## InCu2Au (F-43m): reaching a target maximum zone-centre phonon frequency without LO shift by varying the pressure

We want to find the pressure at which the maximum zone-centre phonon frequency without LO shift of InCu2Au (F-43m) reaches 194.4 cm⁻¹, within 2.0 cm⁻¹. To answer this, we run PBEsol calculations in VASP. We are restricted here to a fixed set of settings, namely 0, 4, 8, 12 and 16 GPa.

The first run, at 0 GPa, gives 167.3 cm⁻¹.

Since the first run sat at an extreme setting and gave too low a value, only one direction is left to search. The next run used 4 GPa. It gave 177.3 cm⁻¹.

If we draw a straight line through the last two results, it meets the target near 10.8 GPa. We therefore run at 12 GPa, the closest available setting, and obtain 195.3 cm⁻¹.

This is within the tolerance, so the search ends here.